Of 15 crystals that contain gallium, one is sought whose band gap comes to 2.065 eV, within 0.200 eV. Each candidate is calculated in turn with HSE06@PBE in GPAW. The crystal structures were relaxed with PBE beforehand.

The mean atomic mass of each candidate is already known:

```
candidate	mean atomic mass (u)
Y4Ga3BN8 (Pm)	43
YGaSb2 (P3m1)	101
Al3GaP4 (P-43m)	34
SrYGaO4 (I4mm)	44
Al2GaN3 (Immm)	28
AlGa2TlP4 (Pm)	62
Be2GaN2Cl (P-6m2)	25
ZnGa2S4 (Aem2)	48
AlGaO3 (R-3c)	29
GaAgTe2 (I-42d)	108
AlGa2AsP2 (Imm2)	51
GaAuS3 (C2/c)	73
GaInCdSe4 (I-4)	88
GaPO4 (P3_121)	27
Ga3AlN4 (P3m1)	37
```

For crystals that contain gallium, earlier results link a higher mean atomic mass to a smaller band gap in most cases. The choice of the next candidate follows this trend. First comes Al3GaP4. Its band gap is 2.346 eV. To lower the result, a crystal with a higher mean atomic mass is taken: Ga3AlN4 (37 u). Its result is 3.393 eV. The result for Ga3AlN4 moved away from the target, against the rule of thumb, so the mean atomic mass is not all that counts. To lower the result, a crystal with a higher mean atomic mass is taken: AlGa2TlP4 (62 u). Its result is 1.374 eV. Drawing a straight line through the last two results gives a mean atomic mass of about 53 u. AlGa2AsP2, with 51 u, lies nearest and yields 2.202 eV. Its result meets the target of 2.065 eV within the tolerance, and the search among the crystals ends.